The strain along [0001] under uniaxial stress at which TiNbN2 (P-6m2) reaches the wanted mean nearest-neighbour distance

The question was which strain along [0001] under uniaxial stress brings the mean nearest-neighbour distance of TiNbN2 (P-6m2) to 2.156 Å, give or take 0.001 Å. I answered it with PBEsol runs in VASP. The calculations can only be done at 0, +1, +2 and +3 %, so those are the values to pick from.

I started at 0 %. That gave 2.144 Å. We are too low at this point. It is known that stretching a crystal usually moves its atoms apart. That points to +1 %, which gives 2.150 Å.

A linear estimate from the last two runs puts the target near +2.0 %. I used +2 %, the closest setting available. The result was 2.156 Å. This lies within the tolerance of the target. The search took three runs.

All runs are in the table below, first to last.

| strain (%) | mean nearest-neighbour distance (Å) |
|---|---|
| 0 | 2.144 |
| 1 | 2.150 |
| 2 | 2.156 |